Among 14 elemental crystals, a crystal with a maximum zone-centre phonon frequency without LO shift of 455.1 cm⁻¹, within 10.0 cm⁻¹, is sought. Candidates are calculated one after another with PBEsol, using VASP 6.6.1. For each candidate, the mean nearest-neighbour distance has already been calculated. The values are as follows.

```json
[
  {"candidate": "Ta (P6/mmm)", "mean nearest-neighbour distance (Å)": 2.6987},
  {"candidate": "Pd (Fd-3m)", "mean nearest-neighbour distance (Å)": 2.6808},
  {"candidate": "Ge (Ia-3)", "mean nearest-neighbour distance (Å)": 2.4535},
  {"candidate": "Si (C2/m)", "mean nearest-neighbour distance (Å)": 2.3369},
  {"candidate": "Co (P6_3/mmc)", "mean nearest-neighbour distance (Å)": 2.4399},
  {"candidate": "Cu (R-3m)", "mean nearest-neighbour distance (Å)": 2.5178},
  {"candidate": "Mo (P6/mmm)", "mean nearest-neighbour distance (Å)": 2.5330},
  {"candidate": "In (P6/mmm)", "mean nearest-neighbour distance (Å)": 3.0503},
  {"candidate": "Ru (hcp)", "mean nearest-neighbour distance (Å)": 2.6297},
  {"candidate": "Sb (R-3m)", "mean nearest-neighbour distance (Å)": 2.9311},
  {"candidate": "Sm (hcp)", "mean nearest-neighbour distance (Å)": 3.6386},
  {"candidate": "Si (Ia-3)", "mean nearest-neighbour distance (Å)": 2.3417},
  {"candidate": "Re (hcp)", "mean nearest-neighbour distance (Å)": 2.7305},
  {"candidate": "Pd (hcp)", "mean nearest-neighbour distance (Å)": 2.7184}
]
```

Earlier results for elemental crystals show that those with a larger mean nearest-neighbour distance mostly have a lower maximum zone-centre phonon frequency without LO shift. This guides the choice of candidates.

Beginning with Ru, the calculation yields a maximum zone-centre phonon frequency without LO shift of 267.4 cm⁻¹. To bring the result up, a candidate with a smaller mean nearest-neighbour distance is needed. The next calculation is for Si (C2/m), with a mean nearest-neighbour distance of 2.3369 Å, and gives 532.3 cm⁻¹. On a linear estimate from the last two results, the target corresponds to a mean nearest-neighbour distance of about 2.4222 Å. The nearest remaining candidate is Co, with 2.4399 Å. It gives 252.3 cm⁻¹. The straight line defined by the two most recent results reaches the target at a mean nearest-neighbour distance near 2.3653 Å. Accordingly, Si (Ia-3) is calculated next, its mean nearest-neighbour distance of 2.3417 Å being the closest among those left. The result is 457.4 cm⁻¹. The result matches the target of 455.1 cm⁻¹ within the tolerance, so this crystal is the one sought, found after four runs.